## Maximum zone-centre phonon frequency without LO shift of AlP (zinc blende) as a function of pressure

Target: maximum zone-centre phonon frequency without LO shift of AlP (zinc blende) equal to 443.5 cm⁻¹ (tolerance 0.4 cm⁻¹). Varied: pressure. Method: PBEsol, GPAW 26.7.0. Runs exist for 0, 0.5, 1 and 1.5 GPa only. Other settings are not covered.

The first run, at 0 GPa, gives 434.9 cm⁻¹.

The search started at an end of the setting range. That run gave a value below the target, so the remaining candidates all lie on one side of it. 0.5 GPa is next and gives 437.9 cm⁻¹.

Fitting a straight line to the last two results puts the target near 1.43 GPa. The run at 1.5 GPa, the closest available setting, gives 443.7 cm⁻¹.

This value meets the target within the tolerance, and the search is finished after three runs.